Calculations with optB88-vdW in CP2K 2026.2 were run on one candidate at a time to find which of 12 crystals that contain palladium had a density of 6.801 g/cm³, within 0.200 g/cm³.

The candidates and their known mean atomic mass were as follows.

```
candidate           mean atomic mass (u)
PdP2 (Pa-3)                        56.12
LiPdSi2 (Cmcm)                     42.38
Cs2PdBr3Cl (Amm2)                  92.49
PdTe (zinc blende)                117.01
PdPtTe2S2 (Pm)                    103.47
HgPdSi2 (Cmcm)                     90.80
PdGe (Pnma)                        89.53
MgPd (CsCl type)                   65.36
InCuPdBi (P3m1)                   123.44
Nb2Pd3S8 (Pbam)                    58.58
CaCdPd2 (Heusler)                  91.33
Al3Pd2 (P-3m1)                     58.76
```

Earlier results for crystals that contain palladium showed that those with a higher mean atomic mass mostly had a higher density. This guided the choice of candidates. The first candidate was Nb2Pd3S8, with a density of 4.768 g/cm³. The value was too low. The search moved to a higher mean atomic mass with PdGe (89.53 u), which gave 8.679 g/cm³. A straight line through the last two results put the target at a mean atomic mass of about 74.67 u. Of the remaining candidates, MgPd came nearest, with 65.36 u, and it gave 6.654 g/cm³. This crystal was accepted as the one sought, which ended the search.